The aim of this search is to find which of 13 crystals of space group Cm has a minimum direct gap of 4.9 eV, within 0.1 eV. The minimum direct gap is calculated with r2SCAN in the unnamed plane-wave code for one candidate at a time.

The formation energy of each candidate, known from earlier calculations, is listed in the table below.

| candidate | formation energy (eV/atom) |
|---|---|
| InAlN2 | -0.780 |
| Al2Cd3SnO8 | -2.033 |
| SiGe8Sn | 0.029 |
| Cu2HgGeTeSeS2 | -0.280 |
| Y2TiSiO7 | -3.557 |
| WSnO5 | -1.947 |
| CaMg2ZnCd2O6 | -2.090 |
| Cd3HgTeS3 | -0.602 |
| SiGeSn | 0.079 |
| Al5As4P | -0.653 |
| Zn3HgTeS3 | -0.633 |
| Ga3SbN4 | -0.102 |
| Zn2CdTe2Se | -0.627 |

The choice was guided by a trend seen in earlier results for crystals of space group Cm, namely that a higher formation energy mostly comes with a smaller minimum direct gap.

1. For Zn2CdTe2Se, the first candidate, the minimum direct gap is 1.2 eV.
2. The value falls short of the target, and the search therefore moves to a lower formation energy. For Y2TiSiO7, with a formation energy of -3.557 eV/atom, the result is 4.9 eV.

This crystal therefore meets the target of 4.9 eV, and no further candidates need to be examined.